Target: a minimum optical phonon frequency of 32 cm⁻¹, within 6 cm⁻¹, among 10 crystals that contain zinc. Candidates are calculated sequentially with PBEsol in Quantum ESPRESSO 7.5.

Earlier calculations give the following values of bulk modulus for the candidates.

```json
[
  {"candidate": "MgZnS2 (P-4m2)", "bulk modulus (GPa)": 68.0},
  {"candidate": "MgZn2CdO4 (Amm2)", "bulk modulus (GPa)": 114.0},
  {"candidate": "Zn2CdTe3 (P3m1)", "bulk modulus (GPa)": 47.4},
  {"candidate": "CdZnS2 (R3m)", "bulk modulus (GPa)": 68.1},
  {"candidate": "Zn3TeSeS (P3m1)", "bulk modulus (GPa)": 61.7},
  {"candidate": "Zn2HgS3 (I-4m2)", "bulk modulus (GPa)": 72.6},
  {"candidate": "ZnAg2SnS4 (I-42m)", "bulk modulus (GPa)": 67.3},
  {"candidate": "MgZnO2 (P4/mmm)", "bulk modulus (GPa)": 173.5},
  {"candidate": "LiZnN (half-Heusler)", "bulk modulus (GPa)": 127.3},
  {"candidate": "Zn2BeSeS2 (P3m1)", "bulk modulus (GPa)": 77.9}
]
```

In earlier results for crystals that contain zinc, crystals whose bulk modulus is higher mostly have a minimum optical phonon frequency that is higher as well. This trend steers the search.

1. First, MgZnS2 is calculated, giving 100 cm⁻¹.
2. The result lies above the target. We therefore move to a lower bulk modulus and try Zn3TeSeS (61.7 GPa), which gives 41 cm⁻¹.
3. Since the value is too high, Zn2CdTe3 is tried next because of its lower bulk modulus of 47.4 GPa. Its result is 30 cm⁻¹.

This crystal meets the target of 32 cm⁻¹, which concludes the search after three runs.